GeO2 (rutile): finding the right biaxial strain in the (001) plane for a target density

We want the density of GeO2 (rutile) at 5.81 g/cm³, within 0.01 g/cm³, and need the biaxial strain in the (001) plane that gets us there. Method: PBE, program: VASP. The available settings are limited to 0, +0.75, +1.5 and +2.25 %, and the answer must be sought among these.

Starting point 0 %, result 5.94 g/cm³.

The value so far is too high. Since stretching a crystal usually lowers its density, the next run uses +0.75 %, which gives 5.88 g/cm³.

Drawing a straight line through the last two points puts the target near +1.62 %. So next is +1.5 %: 5.81 g/cm³.

Close enough to 5.81 g/cm³, so we're done.